### A search of crystals of two elements for a prescribed longitudinal speed of sound

The question is which of 10 crystals of two elements has a longitudinal speed of sound of 5.830 km/s, within 0.100 km/s. The longitudinal speed of sound is calculated for one candidate at a time with PET-OMat-S in UPET 0.3.1.

The volume per atom of each candidate is known from earlier calculations and is listed in the following table.

| candidate | structure | volume per atom (Å³) |
|---|---|---|
| Al2Se3 | Immm | 21.8 |
| AgPb | P4/nmm | 24.6 |
| NaNi2 | cubic Laves | 14.1 |
| LaBi | rock salt | 37.0 |
| Ga3Ag2 | P-3m1 | 19.4 |
| Li2S | P6_3/mmc | 15.7 |
| AuPd | P4/mmm | 16.6 |
| HfO2 | Pca2_1 | 11.2 |
| NiIr | P-3m1 | 13.0 |
| MnCo | CsCl type | 11.6 |

For crystals of two elements, previous calculations indicate that the longitudinal speed of sound is mostly lower where the volume per atom is larger. The candidates are selected on this basis. The search begins with AuPd. Its longitudinal speed of sound is 3.499 km/s. This is too low, so a crystal with a smaller volume per atom is taken next: HfO2, with a volume per atom of 11.2 Å³. It gives 5.824 km/s. The crystal thus meets the target of 5.830 km/s, and no further candidate is examined.